We searched for the number of layers that brings the band gap of WMoO4 (Cm) to 1.584 eV within 0.020 eV, using HSEsol in the unnamed code. These calculations use structures relaxed with PBE+D3(BJ). No setting other than 1, 2, 3 and 5 layers can be run.

The run at 1 layer comes first and gives 1.768 eV. With the first run at an extreme setting and its value too high, the search can only continue to one side. 3 layers gives 1.498 eV.

The results at 1 layer and 3 layers enclose the target. At 2 layers, between them, we get 1.574 eV. The target, 1.584 eV, is met within tolerance, and the search ends.